### The pressure at which Pd5Si3Ge2 (C2/m) attains a prescribed volume per atom

The pressure is varied until the volume per atom of Pd5Si3Ge2 (C2/m) lies within 0.030 Å³ of 14.841 Å³. The volume per atom is obtained with PBEsol in the unnamed code. Only the settings 0, 2, 4 and 6 GPa are available for calculation.

At 0 GPa, the first run yields 15.430 Å³.

The last result was too high. The relevant physical fact is that pressure lowers the volume per atom. Accordingly, 4 GPa was chosen next. This run gave 15.013 Å³.

A straight line through the last two runs reaches the target at about 5.6 GPa. The nearest available setting is 6 GPa, which gives 14.826 Å³.

This result matches the target of 14.841 Å³ within the tolerance. The search ends here, after three runs.